In this section, the pressure was sought at which the band gap of K2S (antifluorite) reached 3.624 eV to within 0.030 eV. The runs were made with HSE06@PBE in GPAW. The crystal structures had been relaxed beforehand with PBEsol. Calculations could be performed at 0, 2, 4, 6 and 8 GPa, and at these settings alone.

A first run was made at 6 GPa. It gave 3.929 eV. The value was too high. Since one run alone did not indicate the direction, a second one followed at 4 GPa, giving 3.792 eV. A straight line through the last two runs reached the target at about 1.5 GPa. The nearest available setting was 2 GPa, which gave 3.623 eV. This lay within the tolerance of the target, and the search ended there after three runs.

The entries in the table below follow the sequence in which the calculations were performed.

\begin{tabular}{lr}
\hline
pressure (GPa) & band gap (eV) \\
\hline
6 & 3.929 \\
4 & 3.792 \\
2 & 3.623 \\
\hline
\end{tabular}